**Selection from crystals that contain titanium by mean nearest-neighbour distance**

Calculations with rev-vdW-DF2 in VASP were performed for one candidate at a time, to identify which of 15 crystals that contain titanium has a mean nearest-neighbour distance of 2.5245 Å within 0.0100 Å. Each candidate is listed below with its mean atomic mass, which was available before the search.

| candidate | structure | mean atomic mass (u) |
|---|---|---|
| TiMoTe2S2 | P3m1 | 77.2 |
| TiPtMo2Te8 | Pmm2 | 121.3 |
| HfTiSe2S2 | P3m1 | 74.7 |
| TiMo3Se4S4 | Pmm2 | 65.0 |
| TiSn2Te6 | C2/m | 116.8 |
| TiBr3 | R-3 | 71.9 |
| TiTeSe | P2_1/m | 84.8 |
| Hf2TiSe6 | C2/m | 97.6 |
| Ti2W2Te7S | Cm | 115.7 |
| Zr2TiS6 | C2/m | 47.0 |
| TiNb2Se6 | R-3 | 78.6 |
| HfTi2VSi8 | C222 | 45.8 |
| Ti5TeSe8S | P3m1 | 68.7 |
| TiCl3 | P-31m | 38.6 |
| TiSnS4 | C2/m | 49.1 |

Earlier results for crystals that contain titanium show that those with a higher mean atomic mass mostly have a larger mean nearest-neighbour distance. This trend guided the choice of candidates.

The first candidate is TiMo3Se4S4, with a mean nearest-neighbour distance of 2.4750 Å. The result is too low. The next candidate, TiMoTe2S2, has a higher mean atomic mass (77.2 u) and gives 2.5373 Å. Linear estimate: a mean atomic mass of about 74.7 u. Nearest remaining candidate: HfTiSe2S2, with 74.7 u. Result: 2.5272 Å. This crystal meets the criterion, and the search stops here.